The aim is to find, among 11 crystals of space group P3m1, one with an effective electron mass of 0.37 mₑ, to within 0.02 mₑ. The effective electron mass is calculated with AM05 in SIESTA, one candidate at a time.

Earlier calculations give the following minimum direct gap for each candidate.

| candidate | minimum direct gap (eV) |
|---|---|
| ZnCdPbSe3 | 1.52 |
| SiGe2PbO8 | 0.62 |
| GaBN2 | 3.40 |
| AlBN2 | 5.15 |
| TiHgN2 | 1.29 |
| MgBeO2 | 4.36 |
| ScInN2 | 1.55 |
| MgPbS2 | 1.76 |
| InBN2 | 0.79 |
| KTlSnF6 | 4.44 |
| ZnHgPbSe3 | 1.09 |

For crystals of space group P3m1, earlier data link a larger minimum direct gap to a larger effective electron mass in most cases, and this steers the selection.

First comes KTlSnF6. Its effective electron mass is 1.27 mₑ. Above target. Next is SiGe2PbO8, whose minimum direct gap is smaller, at 0.62 eV. It returns 0.38 mₑ. Close enough to 0.37 mₑ, so this crystal is the one looked for.